This search goes through 10 films with (11-20) faces to find one with a surface energy of 1.418 J/m², within 0.040 J/m². The surface energy is calculated with PBEsol in the unnamed code, one candidate at a time.

Here is the mean nearest-neighbour distance of every candidate, taken from earlier calculations:

| candidate | crystal structure | film | mean nearest-neighbour distance (Å) |
|---|---|---|---|
| Ni2SbAs(11-20) | P-6m2 | 5.6 Å | 2.3931 |
| In4CdSb4S(11-20) | R3m | 4.5 Å | 2.6770 |
| In3AsP2(11-20) | P3m1 | 10.5 Å | 2.5447 |
| Y2ZnNiO6(11-20) | R-3 | 8.1 Å | 1.9398 |
| GaIn3AsN3(11-20) | P3m1 | 8.9 Å | 2.1284 |
| MgZn2N2(11-20) | P-3m1 | 6.6 Å | 1.8863 |
| AlIn2Sb2As(11-20) | P3m1 | 4.4 Å | 2.6086 |
| Li2TaNbO6(11-20) | R-3 | 7.7 Å | 1.9185 |
| Al6Ni2CuPt(11-20) | P3m1 | 6.1 Å | 2.4225 |
| Hf2CN4(11-20) | P-3m1 | 7.0 Å | 1.6872 |

What do earlier results for films with (11-20) faces tell us? Mostly, a larger mean nearest-neighbour distance goes together with a lower surface energy, and we will let this guide the choice. Starting with MgZn2N2(11-20), the calculation yields 1.349 J/m². That falls short, so the next candidate is Hf2CN4(11-20), with a smaller mean nearest-neighbour distance of 1.6872 Å. Its result is 1.421 J/m². This crystal matches the target, which ends the search after two runs.